This search looks for the biaxial strain in the (100) plane that brings the mean nearest-neighbour distance of TiTaSiGe (Pmn2_1) to 2.5976 Å within 0.0005 Å, using VASP 6.6.1 with PBE. Calculations are possible at -1.5, -1, -0.5 and 0 %, and at no other settings.

To begin, we calculate at -1.5 %. The result is 2.5872 Å. Running -0.5 % next gives 2.5944 Å. This setting was chosen because the value was too low and stretching a crystal usually moves its atoms apart.

Going by a straight line through the two latest results, the target should be at roughly -0.06 %. So we take 0 %, the nearest available, and obtain 2.5979 Å. This is within the tolerance of the target, so the search stops here.